The aim of this series of runs is to find the biaxial strain in the (0001) plane at which the strain normal to the plane of SrZrAg2Sn2 (R3m) reaches 2.0 %, within 0.2 %. Each run is a PBEsol calculation in VASP. Because runs are possible only at -1.6, -0.8, +0.8 and +1.6 %, any setting outside this list lies beyond what the data set can address.

The initial run is made at +0.8 % and gives -0.9 %.

The value so far was too low, and since a crystal that is stretched in a plane usually gets thinner across it, the search moved to -1.6 %, which gave 1.9 %. As this lies within the tolerance of the target, the search ended at this point.